Screening silicon-doped crystals for a target substitution energy

The task was to identify which of 11 silicon-doped crystals has a substitution energy of 1.9 eV within 0.1 eV. The substitution energy was computed successively for individual candidates with PBEsol in GPAW.

The following table gives the change in volume per atom of the candidates, taken from earlier calculations.

| candidate | crystal structure | defect | change in volume (%) |
|---|---|---|---|
| Al5B2As5P2 | R3m | Si-doped, cell of 42 atoms | −0.7 |
| Ge3C | P3m1 | Si-doped, cell of 32 atoms | −0.4 |
| Al2B3P5 | Cm | Si-doped, cell of 30 atoms | 2.6 |
| GaCuSe2 | I-42d | Si-doped, cell of 32 atoms | 0.3 |
| GaIn2Te2Se | P3m1 | Si-doped, cell of 24 atoms | −0.3 |
| BPO4 | I-4 | Si-doped, cell of 30 atoms | 2.7 |
| ZnGa2S4 | I-4 | Si-doped, cell of 35 atoms | 0.6 |
| GaIr | CsCl type | Si-doped, cell of 32 atoms | −0.3 |
| Ga3AlAs4 | P3m1 | Si-doped, cell of 32 atoms | −0.2 |
| Al2In2AsP3 | Pm | Si-doped, cell of 32 atoms | −0.2 |
| Ge3SnSe8 | P-4 | Si-doped, cell of 24 atoms | −0.5 |

For silicon-doped crystals, earlier results indicate that the substitution energy is mostly higher where the change in volume per atom is larger. The search made use of this relation.

For Si-doped GaCuSe2, the first candidate, the calculation yields 1.7 eV. With the value below the target, the search moved to Si-doped ZnGa2S4, a crystal with a larger change in volume per atom (0.6 %), which gives 1.9 eV. With the tolerance met, this crystal is identified as the one sought.